**Picking a crystal by its minimum direct gap among crystals of four elements**

The goal: among 10 crystals of four elements, find a minimum direct gap of 4.13 eV. Within 0.10 eV is fine. The minimum direct gap comes from PBEsol, run in VASP 6.6.1, candidate by candidate.

The table below shows the formation energy for each candidate. We have these from earlier calculations.

```
candidate,formation energy (eV/atom)
B4SbAsP2 (Cm),-0.032
ScInSi2O7 (C2),-2.808
SrC2N2O2 (C2/c),-1.173
In4CdP4Se (R3m),-0.264
Na4SiCS6 (C2),-0.699
Cs4TaGaCl12 (R-3m),-1.692
PtSn3Se2S6 (C2),-0.424
Mg4PNCl2 (I-4m2),-1.038
Sr2ZrSnO6 (I4/m),-2.894
LaScIn2O6 (R32),-2.458
```

In crystals of four elements, earlier results link the two the other way round. A higher formation energy mostly means a smaller minimum direct gap. We let that steer the choice. Start with ScInSi2O7. It comes out at 3.59 eV. That's below the target. We go for a lower formation energy: Sr2ZrSnO6, with −2.894 eV/atom. Result: 4.09 eV. That is within the tolerance of the target. So we have found it, after two runs.